This study searches 14 crystals with the fcc structure for a longitudinal speed of sound of 6.547 km/s within 0.200 km/s. Each candidate is evaluated in turn with PBE as implemented in VASP. The candidates are listed below together with their volume per atom, as obtained in earlier calculations.

| candidate | volume per atom (Å³) |
|---|---|
| Ru | 13.8 |
| Re | 15.0 |
| Cu | 12.0 |
| Pt | 15.6 |
| Hf | 22.4 |
| Ca | 42.1 |
| Au | 17.9 |
| Zr | 23.2 |
| Pd | 15.3 |
| Sr | 54.8 |
| Tc | 14.5 |
| La | 36.8 |
| Mn | 10.7 |
| Ti | 17.4 |

Previous results for crystals with the fcc structure reveal an inverse correlation: those with a larger volume per atom mostly exhibit a lower longitudinal speed of sound. This informs the order of evaluation. The initial calculation, for Zr, returns a longitudinal speed of sound of 4.538 km/s. With the value too low, a smaller volume per atom is sought, and Mn (10.7 Å³) is selected. It returns 7.283 km/s. A straight line through the last two results places the target at a volume per atom of about 14.1 Å³. Of the remaining candidates, Ru (13.8 Å³) comes closest and gives 6.804 km/s. From a linear estimate through the last two points, the target should lie at a volume per atom of approximately 15.5 Å³. We therefore calculate Pt (15.6 Å³), the nearest remaining candidate, obtaining 3.951 km/s. The result is below the target, so Tc, with a smaller volume per atom of 14.5 Å³, is calculated next and gives 6.580 km/s. This crystal therefore meets the criterion of 6.547 km/s, and the search concludes after five runs.